**Reaching a target mean nearest-neighbour distance in GaIn4Sb5 (R3m) by adjusting the pressure**

At what pressure does the mean nearest-neighbour distance of GaIn4Sb5 (R3m) come to 2.817 Å, within 0.005 Å? Calculations with PET-OMat-S in UPET answer this. The available settings are limited to 0, 1.5, 3 and 6 GPa.

We start at 1.5 GPa and get 2.784 Å.

Our current value is too low, and pressure usually brings the atoms closer together. The search therefore moves to 0 GPa, which gives 2.819 Å.

The result falls within the tolerance, so the search is finished after two runs.